Among 10 crystals that contain oxygen, we look for a band gap of 1.67 eV, allowing 0.08 eV. Candidates are calculated one after another with LDA in FLEUR. Before the calculations, the structures were relaxed using r2SCAN. The candidates and their known mean atomic mass are as follows.

```
candidate          mean atomic mass (u)
WO3 (ReO3 type)                   57.96
TaNbO4 (Pmmm)                     56.31
Ba2ZrTaO6 (Fm-3m)                 64.28
SrCu2O3 (Cmmm)                    43.78
Zn2GaIn3O8 (R-3m)                 48.07
ZnCdGe2O6 (R3)                    41.90
ScAlCu2O4 (C2/m)                  32.88
CdO (rock salt)                   64.20
SiSn3O8 (Immm)                    42.68
NaSc2FeO6 (R-3)                   26.47
```

Since earlier results for crystals that contain oxygen mostly pair a higher mean atomic mass with a smaller band gap, we choose candidates accordingly.

We start with Ba2ZrTaO6, which gives 0.00 eV.

The result is below the target. Next is ZnCdGe2O6, with a lower mean atomic mass of 41.90 u, giving 1.92 eV.

Drawing a straight line through the latest two results gives a mean atomic mass of about 44.81 u. We calculate SrCu2O3 (43.78 u) and obtain 0.00 eV.

The value is too low, and SiSn3O8, having a lower mean atomic mass of 42.68 u, is therefore examined. It gives 1.43 eV.

We stop the search after four runs. Our results indicate a mean atomic mass in the range from 41.90 u to 42.68 u for the wanted crystal, aiming at 1.67 eV. None of the candidates not yet tried falls within this window. SiSn3O8's result, 1.43 eV, came closest.